### Finding the biaxial strain in the (0001) plane that sets the volume per atom of ZrHfCN (R3m)

Which biaxial strain in the (0001) plane gives ZrHfCN (R3m) a volume per atom of 11.813 Å³, within 0.050 Å³? Runs with PBEsol in VASP are used to find it. Runs are available only at -3, -1.5, 0, +1.5 and +3 %.

Run one is at 0 % and gives 12.042 Å³. The last result was too high. The next setting was chosen on the side indicated by a known effect. That effect is that stretching a crystal usually gives it more volume. With −3 %, the value is 11.556 Å³. A straight line through the last two results meets the target near −1.4 %. The run at −1.5 % gives 11.796 Å³. The search finished after three runs. The last result is within the tolerance.